Search over biaxial strain in the (0001) plane for MgCl2 (R-3m). Goal: density = 2.308 g/cm³ within 0.007 g/cm³. Runs: PET-OMat-S+D3(BJ), UPET 0.3.1. Runs are available only at 0, +1, +2 and +3 %.

First run at +3 % gives 2.294 g/cm³.

Value so far is too low. Since stretching a crystal usually lowers its density, the next setting is +2 %, which gives 2.327 g/cm³. The two neighbouring settings +2 % and +3 % bracket the target of 2.308 g/cm³, yet both results are outside the tolerance, so the search stops here. Nearest result: 2.294 g/cm³, for +3 %. Linear estimate of where the target would be reached: +2.6 %.